Finding the biaxial strain in the (001) plane that gives MoGe2 (I4/mmm) a chosen strain normal to the plane

At which biaxial strain in the (001) plane does the strain normal to the plane of MoGe2 (I4/mmm) come to −0.26 %, within 0.05 %? I answered this with calculations using PBEsol in GPAW 26.7.0. Only -1, -0.5, +0.5 and +1 % can be used as settings.

At −0.5 %, the first calculation yields 0.25 %.

The value so far is too high. Since a crystal that is stretched in a plane usually gets thinner across it, I moved to +0.5 %, which gave −0.23 %.

The value is within the tolerance, so the search was complete after two runs.